Which of 11 point defects in crystals that contain nitrogen has a defect formation energy of -2.6 eV, to within 0.3 eV? I answer it with PET-OMat-S in UPET, one candidate after another. The outward shift of the neighbours of each candidate is known from earlier calculations and appears in the table below.

\begin{tabular}{lrrr}
\hline
candidate & crystal structure & defect & mean outward shift of neighbours (Å) \\
\hline
Hf5CN4 & I4/m & N vacancy, cell of 29 atoms & 0.05 \\
HfNbCrN3 & P3m1 & N vacancy (next to 3 Cr), cell of 23 atoms & 0.02 \\
HfTi3N4 & P4/mmm & N vacancy (next to 1 Hf and 5 Ti), cell of 31 atoms & 0.08 \\
SiGeSnN4 & Cm & Si vacancy (4-fold site), cell of 27 atoms & 0.39 \\
Ti3TaN4 & P-3m1 & Ta-on-Ti antisite (site 2 of 2), cell of 32 atoms & 0.02 \\
HfTi3CN3 & R3m & Hf vacancy, +4.5\% biaxial strain in the (0001) plane, cell of 31 atoms & 0.10 \\
Al4Ga2P3N3 & P3m1 & N vacancy (site 1 of 3), cell of 47 atoms & 0.02 \\
Si2GeN4 & P2\_1/m & Si-on-Ge antisite, cell of 28 atoms & -0.08 \\
YScAl2N4 & P2/m & Sc-on-Al antisite (site 2 of 2), cell of 32 atoms & 0.07 \\
ScIn2N3 & Cmc2\_1 & In vacancy (site 1 of 2), cell of 23 atoms & 0.20 \\
GaAl3N4 & P3m1 & Al vacancy (site 1 of 3), cell of 31 atoms & 0.21 \\
\hline
\end{tabular}

Among point defects in crystals that contain nitrogen, a larger outward shift of the neighbours mostly goes with a higher defect formation energy, according to earlier results. That guides which candidate I try. For the N vacancy in HfTi3N4, the first candidate, the defect formation energy comes out at 2.9 eV. That is too high, so I take a crystal with a smaller outward shift of the neighbours next: the Si-on-Ge antisite in Si2GeN4, whose outward shift of the neighbours is -0.08 Å. It gives -2.4 eV. This meets the target -2.6 eV within the tolerance, and the search ends with this crystal.